Among 14 crystals of two elements, we looked for one with a transverse speed of sound of 3.58 km/s, allowing 0.08 km/s, and evaluated the candidates one by one with PBE in Quantum ESPRESSO. Earlier calculations give the mean nearest-neighbour distance of each candidate, listed below.

| candidate | structure | mean nearest-neighbour distance (Å) |
|---|---|---|
| SiGe | P-6m2 | 2.4097 |
| LiI | rock salt | 3.0100 |
| SrO | rock salt | 2.5934 |
| NiIr | P4/mmm | 2.6019 |
| TaNb | CsCl type | 2.8712 |
| TaW | CsCl type | 2.8069 |
| TiMo2 | I4/mmm | 2.7042 |
| AlIr | CsCl type | 2.6124 |
| Rb2S | antifluorite | 3.3783 |
| TiAs | rock salt | 2.5938 |
| NbP | rock salt | 2.5350 |
| WSn2 | P6_422 | 2.9243 |
| SiGe | P3m1 | 2.4147 |
| Ta2S5 | C2/m | 2.3084 |

Earlier results for crystals of two elements show that those with a larger mean nearest-neighbour distance mostly have a lower transverse speed of sound, which guides the choice among these candidates. For TiMo2, the first candidate, the transverse speed of sound is 3.21 km/s. The value is below the target, and the next candidate therefore has a smaller mean nearest-neighbour distance. For SrO, with 2.5934 Å, the result is 3.36 km/s. The last two results, taken on a straight line, call for a mean nearest-neighbour distance near 2.4309 Å, and the best match remaining, SiGe (P3m1) with 2.4147 Å, gives 3.81 km/s. Joining the last two results by a straight line suggests a mean nearest-neighbour distance of roughly 2.5060 Å. The closest remaining candidate is NbP, at 2.5350 Å, which yields 3.54 km/s. That is close enough to the target, 3.58 km/s, and the search ends with this crystal after four runs.